We want to find the biaxial strain in the (0001) plane at which Zr3CN (R3c) has a density of 6.320 g/cm³, to within 0.020 g/cm³. The calculations use PBE in VASP. In this set of calculations, runs are possible at 0, +1.2, +2.4 and +3.6 % and nowhere in between.

At 0 %, the first result is 6.635 g/cm³. So far the result is too high. We know that stretching a crystal usually lowers its density. That points us to +1.2 %, and this run gives 6.526 g/cm³. A straight line through the last two runs reaches the target at about +3.5 %. The nearest available setting is +3.6 %, and it gives 6.317 g/cm³. This lands close enough to 6.320 g/cm³, and we stop.